Among crystals of space group R3m, one with the right effective hole mass

The search covers 11 crystals of space group R3m, looking for one with an effective hole mass of 0.34 mₑ, within 0.05 mₑ. Each candidate is calculated separately with r2SCAN in GPAW. All geometries had first been relaxed with PBEsol, a different method from the one used here.

From earlier calculations, the band gap of each candidate is already known:

\begin{tabular}{lr}
\hline
candidate & band gap (eV) \\
\hline
GaInO3 & 0.903 \\
GaInN2 & 0.559 \\
AlBP2 & 0.719 \\
MnZnS2 & 1.012 \\
Rb2TeI3Cl3 & 2.032 \\
AlInP2 & 1.679 \\
CuTeCN & 1.495 \\
ScGaO3 & 2.608 \\
AlIn3Sb3As & 0.444 \\
AlGaSbAs & 0.865 \\
AlIn3P4 & 1.539 \\
\hline
\end{tabular}

Within crystals of space group R3m, earlier results link a larger band gap to a larger effective hole mass in most cases. That link steers the choice.

First up is AlIn3Sb3As, which gives 0.21 mₑ. The value falls short, which calls for a larger band gap. Next comes GaInN2, with 0.559 eV, and it yields 0.20 mₑ. The value for GaInN2 moves the wrong way, showing that more than band gap matters. The search carries on. Since the result is too low, the search turns to AlBP2, whose band gap is larger at 0.719 eV. Its result is 0.35 mₑ. That is close enough to the target to end the search, after three runs, with this crystal.